To identify which of 13 crystals that contain niobium reaches a formation energy of -0.58 eV/atom within 0.07 eV/atom, the formation energy is calculated candidate by candidate with TPSS as implemented in VASP 6.6.1. As a starting point, the mean nearest-neighbour distance of each candidate, as determined in earlier calculations, is shown below.

```
candidate              mean nearest-neighbour distance (Å)
TiNbAl2 (Pmmm)                                       2.808
NbRu3 (Cu3Au type)                                   2.745
ZrNb2WN4 (P3m1)                                      2.197
NbFeSb (half-Heusler)                                2.563
TiNbAlC (P-6m2)                                      2.319
CaNbO3 (R-3c)                                        2.104
TaNb3C4 (Pm-3m)                                      2.250
NbCu3S4 (P-43m)                                      2.348
TaNbN (P4/nmm)                                       2.239
Nb6AlIn (Pm-3)                                       2.632
KNbCdWO6 (F-43m)                                     2.141
Nb2VCN2 (P-3m1)                                      2.149
TaNb (P4/mmm)                                        2.761
```

Among crystals that contain niobium, a larger mean nearest-neighbour distance has been found in earlier results to go mostly with a higher formation energy, and the selection was guided accordingly.

A value of -0.38 eV/atom is found for the first candidate, TiNbAl2. The result lies above the target. Accordingly, NbRu3, whose mean nearest-neighbour distance of 2.745 Å is smaller, is calculated next and gives -0.10 eV/atom. The rule of thumb is not borne out by NbRu3, whose result lies further from the target. Factors other than the mean nearest-neighbour distance are evidently involved, and further candidates are calculated. To lower the result, a crystal with a smaller mean nearest-neighbour distance is selected: NbFeSb (2.563 Å). Its calculation yields -0.32 eV/atom. A linear estimate from the two most recent results suggests a mean nearest-neighbour distance of roughly 2.348 Å. The closest candidate left is NbCu3S4, at 2.348 Å, which yields -0.51 eV/atom. This crystal is therefore the one that was sought, and the search was concluded after four runs.